## Search over strain along [100] under uniaxial stress for a target volume per atom in Si5C3 (Pm)

We asked at which strain along [100] under uniaxial stress the volume per atom of Si5C3 (Pm) reaches 12.76 Å³, to within 0.01 Å³, and answered this with rev-vdW-DF2 calculations in CP2K. Only the settings -1, 0, +1 and +2 % are accessible in these calculations.

At 0 %, the first calculation yields 12.84 Å³. Our value is too high. We know that stretching a crystal usually gives it more volume, so the next setting to try is -1 %, and it yields 12.76 Å³. This value is close enough to the target of 12.76 Å³, and no further runs are needed.